Consider KI (rock salt). Calculations with SCAN in VASP 6.6.1 are used to find the thickness of a film with (001) faces at which its minimum direct gap equals 4.687 eV, to within 0.004 eV. Before these calculations, the structures were relaxed with PBEsol, a different method. The setting cannot be varied freely here, because results can be obtained at 7, 10.5, 14 and 17.5 Å and at no other values.

A first calculation at 7 Å yields 4.774 eV. The value from the first run, made at an extreme setting, is too high. Because no setting lies further out on that side, the search must turn toward the others, and the next run, with 14 Å, gives 4.699 eV. The value moved the right way, though not far enough. A run further on, at 17.5 Å, gives 4.686 eV. The result lies within the tolerance, and the search for 4.687 eV is complete after three runs.